Target: a lattice parameter a of 3.642 Å for ScZnAlC2 (P-4m2), within 0.004 Å. I vary the pressure and calculate with MACE-MPA-0, using MACE 0.3.16. I can only run the calculation at 0, 4, 8 and 12 GPa.

I begin with 0 GPa and get 3.701 Å. The value so far is too high. Since pressure usually shortens the lattice parameters, I moved to 4 GPa, which gave 3.671 Å. A linear estimate gives about 7.9 GPa. I take 8 GPa, the nearest setting, and get 3.644 Å. That meets the target of 3.642 Å, and I end the search.